The task is to find the biaxial strain in the (0001) plane at which the band gap of Mg2Zn5CdSe8 (R3m) reaches 1.065 eV, within 0.006 eV, using PBEsol calculations in SIESTA. Only the settings -3, -2, -1 and 0 % were available for the runs.

At 0 %, the first run yields 1.089 eV. A value above the target came from the very first run, which used an extreme setting. Only the settings on the opposite side are left, and -2 % is tried next, giving 1.027 eV.

According to a straight line through the two latest runs, the target should be met near -0.8 %. The nearest setting, -1 %, gives 1.068 eV. Here the target of 1.065 eV is met within the tolerance, after three runs in total.